The aim here is to find the pressure at which the lattice parameter a of Li2FeIrO4 (R-3m) reaches 3.003 Å within 0.003 Å, using MACE-MPA-0 calculations in MACE. Runs are available at 0, 1.5, 3 and 6 GPa and at no other settings, which means the setting in question can only be one of these.

The search begins at 0 GPa, where the result is 3.059 Å. It is known that pressure usually shortens the lattice parameters. With the current value too high, this pointed the search toward 1.5 GPa, and the run there gave 3.044 Å. From a straight line through the last two runs, the target should be reached at about 5.6 GPa. The next run is therefore made at 6 GPa, the nearest setting available, and gives 3.001 Å. This lies within the tolerance, so the search ends here after three runs.